Search among crystals that contain oxygen for a target band gap

Among 10 crystals that contain oxygen, one with a band gap of 1.69 eV, within 0.20 eV, is sought. The band gap is calculated for one candidate after another with PBE+U in VASP. All calculations were performed on structures relaxed with LDA.

Known values of the mean atomic mass are given for all candidates in the following table.

```
candidate      structure  mean atomic mass (u)
Sr2NbSnO6         P4/mmm                    48
TiWO4               Cmmm                    49
La2MnRuO6          Fm-3m                    53
SrCaTi4Sn2O12     I4/mmm                    37
Li8SnO6           P6_3cm                    18
Li8SiO6           P6_3cm                    12
Sr2NbPbO6         P4/mmm                    57
ZnO             wurtzite                    41
Sr2TiNbO6         P4/mmm                    41
Li8GeO6           P6_3cm                    15
```

Earlier results for crystals that contain oxygen indicate that a higher mean atomic mass mostly comes with a smaller band gap, and the candidates are chosen with this in mind.

As the first candidate, Sr2NbPbO6 is calculated, and its band gap comes out as 0.00 eV. The result falls short of the target, and a candidate with a lower mean atomic mass is therefore chosen, namely ZnO (41 u). It yields 1.53 eV. The target is met by this crystal, so no further candidates are examined.